Choice of the share of P replaced by N for a wanted heat capacity at 300 K in InP (zinc blende)

For InP (zinc blende), a heat capacity at 300 K of 22.3 J/(K·mol of atoms) is wanted, within 0.2 J/(K·mol of atoms). The share of P replaced by N that gives it is found from PBEsol calculations in VASP 6.6.1. Runs are possible only at 0, 25, 50, 75 and 100 %.

The starting point is 50 %. There, 21.6 J/(K·mol of atoms) is found. The value is too low. Which way to go cannot be told from one run. A second run at 0 % gives 22.7 J/(K·mol of atoms). By a linear estimate, about 18 % is needed. This is rounded to 25 %. There, 22.2 J/(K·mol of atoms) is obtained. With this, the tolerance is met after three runs. No further runs are made.